For In8Te6SeS (Cmm2), the task is to tune the strain along [001] under uniaxial stress until the band gap is 1.153 eV, within 0.006 eV. Each setting is calculated with PBE0 in VASP. We did not relax the structures with the same method. They had been relaxed with PBE before these calculations. The calculations can be done at 0, +1, +2 and +3 % and at no other settings.

The search begins at +2 %, with a result of 1.188 eV. The value is above the target. With only one point we cannot yet see the direction, so the next run was at +3 %, giving 1.221 eV. A linear estimate from the two most recent runs gives about +0.9 %. The nearest available setting is +1 %, which yields 1.155 eV. The value is within the tolerance, and we stopped the search at this point, after three runs in total.